**Which of the crystals that contain magnesium reaches the wanted volume per atom?**

This page follows a search among 11 crystals that contain magnesium for a volume per atom of 13.328 Å³, within 0.700 Å³. Each candidate gets its own MACE-MPA-0 calculation in MACE 0.3.16.

The known mean atomic mass of every candidate appears in the following table.

| candidate | structure | mean atomic mass (u) |
|---|---|---|
| MgTi4O8 | R-3m | 26 |
| Mg2SiGeN4 | P2_1 | 26 |
| MgCdSe2 | R-3m | 74 |
| Mg2Al3GaO8 | Cm | 23 |
| MgZnCdHgSe4 | Pm | 90 |
| MgAl2O4 | Pnma | 20 |
| Mg3ZnGe2O8 | R-3m | 29 |
| Mg3Te2S | I-4m2 | 60 |
| MgZn4GeO6 | P3m1 | 38 |
| MgBe3O4 | Cm | 14 |
| MgZn4CdO6 | R3 | 41 |

For crystals that contain magnesium, earlier results link a higher mean atomic mass to a larger volume per atom in most cases, and we pick candidates accordingly.

We start with MgTi4O8, which gives 11.608 Å³.

The value falls short, and Mg3ZnGe2O8 (mean atomic mass 29 u, which is higher) comes next, giving 10.611 Å³.

Contrary to the rule of thumb, the value for Mg3ZnGe2O8 lies further off, so the mean atomic mass is not the whole story. We need a higher result, so we take MgZn4GeO6, with a higher mean atomic mass of 38 u. The calculation gives 13.099 Å³.

So this crystal is the one we look for, found after three runs.